**Finding the biaxial strain in the (100) plane that gives Pb3O4 (Pbam) a wanted in-plane stress**

Here we search for the biaxial strain in the (100) plane that gives Pb3O4 (Pbam) an in-plane stress of -2.3 GPa, within 0.2 GPa, using PBEsol in VASP. Only the settings -1.5, -0.75, +0.75 and +1.5 % are available for runs.

The first run, at -0.75 %, gives -1.1 GPa.

The current value is too high. Since more stretching needs more tensile stress, we choose -1.5 %, and the result is -2.3 GPa. That is close enough to the target of -2.3 GPa, and we are done after two runs.